**Pressure needed for a target lattice parameter a of FeCo (CsCl type)**

The question is at which pressure the lattice parameter a of FeCo (CsCl type) comes to 2.7872 Å, within 0.0030 Å. The runs use EAM in LAMMPS 22 Jul 2025. Calculations can be done at 0, 5, 10 and 15 GPa and at no other setting.

First run at 0 GPa. Result: 2.8334 Å. The value is too high. We know that pressure usually shortens the lattice parameters. So we move to 5 GPa. The result is 2.8098 Å. A straight line through the last two runs reaches the target at about 9.8 GPa. The nearest available setting is 10 GPa. It gives 2.7886 Å. The result is close enough to the target. No further run is needed.

The runs are collected in the table below. The order is that of execution.

| pressure (GPa) | a (Å) |
|---|---|
| 0 | 2.8334 |
| 5 | 2.8098 |
| 10 | 2.7886 |